Locating a desired band gap among crystals of space group C2

Which of 15 crystals of space group C2 has a band gap of 4.026 eV, within 0.200 eV? Candidates were calculated one after another with PBEsol in SIESTA 5.4.2. Structural relaxation had been carried out beforehand with PBE. Known values of the mean atomic mass for all candidates are given in the following table.

| candidate | mean atomic mass (u) |
|---|---|
| Zr6TiGeO16 | 38.5 |
| CsCrP2Se7 | 72.7 |
| Li2TaNbO6 | 38.4 |
| Mg6BiSbAs2 | 62.6 |
| Si4GeC3O16 | 19.9 |
| ScInSi2O7 | 29.8 |
| Mg2SiSnAs4 | 61.9 |
| HfTiSi2Ge2 | 71.3 |
| YScSi2O7 | 27.5 |
| Zr6SiGeO16 | 37.7 |
| Nb4AsP3 | 67.4 |
| ScGaSi2O7 | 25.7 |
| Al2Cu2TeSe3 | 68.2 |
| Zr6NbGeO16 | 40.4 |
| MgHfSi2O7 | 33.7 |

For crystals of space group C2, earlier results indicate that the band gap is mostly smaller where the mean atomic mass is higher. This served as a guide in the search.

We began with Zr6TiGeO16, whose band gap comes out as 3.471 eV.

Being too low, the value calls for a lower mean atomic mass. For MgHfSi2O7, with 33.7 u, the result is 4.716 eV.

From the last two results, a straight line meets the target at a mean atomic mass of roughly 36.4 u. Among those left, Zr6SiGeO16 is nearest with 37.7 u, and its result is 3.862 eV.

Since its value matches the target of 4.026 eV within the tolerance, this crystal is the one that was looked for.